Finding a target effective electron mass among crystals that contain tin

The task: among 9 crystals that contain tin, find one with an effective electron mass of 1.31 mₑ, within 0.04 mₑ. Each candidate is calculated in turn with PBE in GPAW 26.7.0. Structure relaxation was done separately, with rev-vdW-DF2. Earlier calculations give the band gap of each candidate. The table lists them.

```
candidate    structure  band gap (eV)
Sn2SbS2Br3      Cmc2_1          0.825
Ge3SnSe4           P-1          0.670
Ge2Sn2Se3S          Pm          0.580
Ge3SnCl8         P-6m2          2.018
Ge3SnSe4            Cc          0.687
Ge6Sn2Se5S3         Pm          0.761
Ge3SnI8          P-6m2          1.310
Sn2Pb2Se3S          Pm          0.437
CuSn2SbCl8        P4mm          0.402
```

A rule from earlier results applies to crystals that contain tin. Those with a larger band gap mostly have a larger effective electron mass. So the band gap guides the choice. Candidate one is Ge3SnSe4 (P-1). Its calculated effective electron mass is 0.20 mₑ. Below target, so the search turns to a larger band gap. Ge3SnCl8 has 2.018 eV and gives 1.79 mₑ. The value is above the target. Next is Ge3SnI8, with a smaller band gap of 1.310 eV. It gives 0.89 mₑ. The search ends here without a match. From the results so far and the rule behind the search, the wanted crystal should have a band gap between 1.310 eV and 2.018 eV. None of the untried candidates falls in that range. The closest result came from Ge3SnI8, at 0.89 mₑ.